## Setting the phonon-limited electron mobility at 300 K of HfSe2 (CdI2 type) by varying the biaxial strain in the (0001) plane

Which biaxial strain in the (0001) plane gives HfSe2 (CdI2 type) a phonon-limited electron mobility at 300 K of 31.74 cm²/(V s), within 0.70 cm²/(V s)? We address this with r2SCAN+D3(BJ) calculations in VASP 6.6.1. The mobility also draws on other calculations: HSE06 bands from VASP, and GGA electron–phonon couplings from Quantum ESPRESSO. Calculations are available only at -0.75, 0, +0.75 and +1.5 %.

Our first run uses 0 % and returns 37.05 cm²/(V s). The first value is too high. To learn which way to move, we run at +1.5 %. This gives 27.25 cm²/(V s). A straight line through the last two runs reaches the target near +0.81 %. The nearest available setting is +0.75 %. It gives 31.77 cm²/(V s). The target, 31.74 cm²/(V s), is thus met within the tolerance. In total the search took three runs.